Tuning the mean nearest-neighbour distance of Ba2NbBiO6 (P4/mmm) by pressure

At which pressure does the mean nearest-neighbour distance of Ba2NbBiO6 (P4/mmm) come to 2.2440 Å, to within 0.0010 Å? This question is addressed through PET-MAD-S 1.6 calculations carried out in UPET. Only the settings 0, 1.5, 3, 4.5 and 6 GPa are open to calculation in the present work.

The initial run was made at 0 GPa and produced 2.2507 Å. Because pressure usually brings the atoms closer together, a value that is too high indicates which side of the range to pursue. The run at 3 GPa was chosen on that basis and yields 2.2369 Å.

A linear estimate from the last two results places the target at about 1.5 GPa. The run was made at 1.5 GPa, the closest setting available, and yielded 2.2437 Å. The result is within the tolerance, so no further runs are required.